Adjusting pressure to reach a target lattice parameter c in ZnHgSeS (P3m1)

To find the pressure at which ZnHgSeS (P3m1) has a lattice parameter c of 6.74 Å within 0.01 Å, runs at several settings are calculated with r2SCAN in VASP. Calculations are available only at 0, 0.5, 1 and 1.5 GPa.

Starting at 0.5 GPa, the result is 6.72 Å. So far the value is too low. It is known that pressure usually shortens the lattice parameters, and this points to 0 GPa as the next setting. The calculation there gives 6.74 Å. The target is reached within the tolerance, and the search finishes here.